# Finding the share of Ta replaced by Nb that sets the density of Ta2O5 (Pbam)

The density of Ta2O5 (Pbam) should come to 5.9 g/cm³, give or take 0.1 g/cm³. We vary the share of Ta replaced by Nb and compute the density with PBE in VASP. The available settings are 0, 25, 50, 75 and 100 %. No other settings can be run.

We start at 25 %. The result is 5.3 g/cm³. Below target. With only one run the direction is unclear, so we test 50 %, which gives 4.7 g/cm³.

That moved away from the target. The next run is on the other side, at 0 %. It gives 5.8 g/cm³. That matches 5.9 g/cm³ within the tolerance, and the search is done.

The runs appear below in the order in which they were done.

```
share replaced (%)	density (g/cm³)
25	5.3
50	4.7
0	5.8
```